## Crystals of space group I4/m: screening by minimum direct gap

For 12 crystals of space group I4/m, the question is which one has a minimum direct gap of 2.86 eV within 0.07 eV. Runs use r2SCAN with VASP 6.6.1, one crystal at a time. Before these calculations, all structures had been relaxed with PBEsol. Known values of mean atomic mass for all candidates:

| candidate | mean atomic mass (u) |
|---|---|
| Y2ScAlO6 | 34.57 |
| Sr2HfSnO6 | 56.84 |
| PbTiO3 | 60.61 |
| TiSnPb2O6 | 67.70 |
| ZrTiPb2O6 | 64.95 |
| Ca2TiSnO6 | 34.27 |
| Ba2CaWS6 | 69.09 |
| HfPbO3 | 86.74 |
| Ca2TaBiO6 | 56.61 |
| Ba2WPbO6 | 76.17 |
| Sr2TiSnO6 | 43.78 |
| ZrSnPb2O6 | 72.03 |

In earlier results for crystals of space group I4/m, those whose mean atomic mass is higher mostly have a smaller minimum direct gap. The selection follows this rule, restricted to crystals of space group I4/m.

A first calculation for Ba2CaWS6 yields 0.73 eV.

The result falls short of the target. Next is Y2ScAlO6, whose mean atomic mass is lower at 34.57 u, and it gives 3.94 eV.

A linear estimate through the last two points gives a mean atomic mass of about 46.18 u, so Sr2TiSnO6, at 43.78 u, is next. It yields 3.54 eV.

Drawing a straight line through the last two results gives a mean atomic mass near 59.44 u. PbTiO3, with 60.61 u, is the closest left and gives 2.57 eV.

The last two results, joined by a straight line, point to a mean atomic mass of about 55.58 u. Of the remaining crystals, Ca2TaBiO6 (56.61 u) is nearest, with 2.81 eV.

The value lies within the tolerance, so this crystal is the answer to the search.